Looking through crystals that contain cadmium for a given transverse speed of sound

Our task is to find, among 11 crystals that contain cadmium, a crystal with a transverse speed of sound of 1.805 km/s, within 0.030 km/s. Each candidate gets its own r2SCAN calculation in the unnamed plane-wave code. The table gives the mean atomic mass of each candidate, which we know from the start:

| candidate | mean atomic mass (u) |
|---|---|
| CdS (wurtzite) | 72.2 |
| CaCdGeP2 (P6_3mc) | 57.4 |
| YCd4BiO4 (P4/mmm) | 81.2 |
| KCdF3 (cubic perovskite) | 41.7 |
| ZnCd3SeS3 (Amm2) | 72.2 |
| Na2SrCdSb2 (Pmc2_1) | 81.6 |
| CdWN2 (P6_3/mmc) | 81.1 |
| MgZnCdO3 (P3m1) | 41.7 |
| Mg4ZnCdO6 (Pm) | 30.9 |
| ZnCd3Te2S2 (Cmm2) | 90.2 |
| SrCdSi (P-6m2) | 76.0 |

For crystals that contain cadmium, earlier results tell us something useful: when the mean atomic mass is higher, the transverse speed of sound is mostly lower. So we let the mean atomic mass steer the search. Our first calculation, for Mg4ZnCdO6, gives a transverse speed of sound of 4.327 km/s. The result is above the target, so we go for a higher mean atomic mass. With ZnCd3Te2S2, at 90.2 u, we get 1.823 km/s. So this is the crystal we are looking for, and we stop after two runs.